Finding the pressure at which V2ZnO6 (C2) reaches a chosen minimum direct gap

For V2ZnO6 (C2), the question is what pressure gives a minimum direct gap of 2.072 eV, within 0.008 eV. Runs at different settings were calculated in the unnamed code with PBEsol. No settings other than 0, 5, 10, 15 and 20 GPa can be used in the calculations.

At 0 GPa, the first calculation gives 2.633 eV. Since the first result was too high and it came from the setting at the very end of the range, the search had to move in the only direction left. This led to 10 GPa, which gave 2.129 eV. The change went the right way without reaching the target. Going further, to 15 GPa, gives 2.094 eV. Following a straight line through the last two points, the target should be reached at about 18.1 GPa. At 20 GPa, the closest setting available, the result is 2.053 eV. The target of 2.072 eV lies between the results for 15 GPa and 20 GPa, which are neighbouring settings, but neither result is within the tolerance. The closest is 20 GPa, with 2.053 eV. A straight line between the two results reaches the target at about 17.7 GPa.